# Finding the biaxial strain in the (0001) plane that gives Ti2BrN (P-6m2) a chosen strain normal to the plane

This part searches for a value of the biaxial strain in the (0001) plane that brings the strain normal to the plane of Ti2BrN (P-6m2) to −0.8 %. Results within 0.1 % count as a match. The method is PBEsol, and the program is VASP. The calculations can only be done at -2, -1, +1 and +2 %.

A first run is made at −1 %. It gives 0.4 %.

So far the result is too high. Since a crystal that is stretched in a plane usually gets thinner across it, the next setting should be +2 %. The run with +2 % gives −0.8 %. The target of −0.8 % is met within the tolerance. The search took two runs.